# Screening crystals that contain cadmium for a chosen band gap

Using r2SCAN in GPAW, we calculate the band gap of 8 crystals that contain cadmium one at a time until we find one that reaches 4.163 eV within 0.040 eV. The mean atomic mass of each candidate is known beforehand and is listed below.

```json
[
  {"candidate": "Mg3ZnCd4O8", "structure": "P1", "mean atomic mass (u)": 44.75},
  {"candidate": "CdPbSeS", "structure": "Pmm2", "mean atomic mass (u)": 107.66},
  {"candidate": "Li2CdGeTe4", "structure": "I-42m", "mean atomic mass (u)": 88.66},
  {"candidate": "BaSrCdP2", "structure": "Cmc2_1", "mean atomic mass (u)": 79.86},
  {"candidate": "Mg2ZnCd2Se2S3", "structure": "Cm", "mean atomic mass (u)": 59.29},
  {"candidate": "Hf4ZnCdO10", "structure": "Amm2", "mean atomic mass (u)": 65.73},
  {"candidate": "LiLaCdAs2", "structure": "Pmmm", "mean atomic mass (u)": 81.62},
  {"candidate": "MgZnCdSe3", "structure": "P3m1", "mean atomic mass (u)": 73.17}
]
```

Our choice is guided by earlier results for crystals that contain cadmium, in which a higher mean atomic mass mostly went along with a smaller band gap.

The first candidate is CdPbSeS, and the calculation gives a band gap of 1.122 eV. As the last result is too low, we pick Hf4ZnCdO10, whose mean atomic mass of 65.73 u is lower, and find 4.141 eV. That falls within the tolerance, so the search ends here with this crystal after two runs.